Calculations with MACE-MPA-0, performed in MACE, were used to establish at which biaxial strain in its plane the mean nearest-neighbour distance of MoSe2 (single layer) came to 2.5615 Å within a tolerance of 0.0010 Å. No settings other than 0, +1, +2 and +3 % could be used for the runs.

A first calculation was carried out at 0 % and gave 2.5478 Å.

The current value was too low, and because stretching a crystal usually moves its atoms apart, the search turned to the side this implied. At +2 % the result was 2.5614 Å.

The value was within the tolerance, so the search concluded after two runs.